From 16 crystals that contain tungsten, a crystal with a formation energy of -0.6252 eV/atom, within 0.1000 eV/atom, was sought. Each candidate was calculated individually with LDA in SIESTA 5.4.2.

Previously calculated values of the mean nearest-neighbour distance for the candidates are summarised below.

```
candidate	structure	mean nearest-neighbour distance (Å)
WC3O8	C2	1.43
PtWSe4	P2/m	2.53
HfW2N	Cmmm	2.12
PtW	Pmma	2.72
WO3	P4/nmm	1.83
HfIr2WO8	Pmmm	1.97
W2Ge3C5	I-4m2	1.98
AgW3	Cu3Au type	2.79
WC	wurtzite	1.97
HfW2S6	P3m1	2.43
NbWSn2S8	P3m1	2.51
Ta5NbW6	Cm	2.72
WMoSe6	P4/mmm	2.44
BaW2PbO8	I-4	1.93
Nb3WO8	Cmmm	1.99
Ti2W2Se7S	Pm	2.50
```

For crystals that contain tungsten, previous results indicated that a larger mean nearest-neighbour distance was mostly accompanied by a higher formation energy. This trend was used to choose the next candidate.

A first calculation for WC3O8 yielded a formation energy of -1.3489 eV/atom.

The value was below the target. A crystal with a larger mean nearest-neighbour distance, WO3 at 1.83 Å, was calculated next and yielded -2.5398 eV/atom.

The result of WO3 did not follow the expected trend and moved away from the target. This indicated that the mean nearest-neighbour distance did not account for everything, and the search proceeded. As the last result was too low, the search moved to a larger mean nearest-neighbour distance and took WMoSe6 (2.44 Å), giving 0.2402 eV/atom.

According to a linear estimate, the target corresponded to a mean nearest-neighbour distance of about 2.25 Å. The next candidate was HfW2N (2.12 Å), which gave -0.6407 eV/atom.

This crystal met the requirement, and the search ended after four runs.